# Search over share of Ca replaced by Pb for the Poisson's ratio of CaS (rock salt)

The question was at which share of Ca replaced by Pb the Poisson's ratio of CaS (rock salt) reached 0.253, within 0.003. It was answered with PET-OMAD-S calculations in UPET 0.3.1. Runs were available for 0, 25, 50, 75 and 100 %, and only for these.

Starting at 100 %, the calculation returned 0.295.

The first run used a setting at one end of the range and gave a value that was too high. The search therefore moved to the only side left and tried 75 %, which gave 0.280.

The straight line through the last two points crossed the target at about 30 %. At 25 %, the nearest setting, the result was 0.253.

The search ended here, since the result was within the tolerance.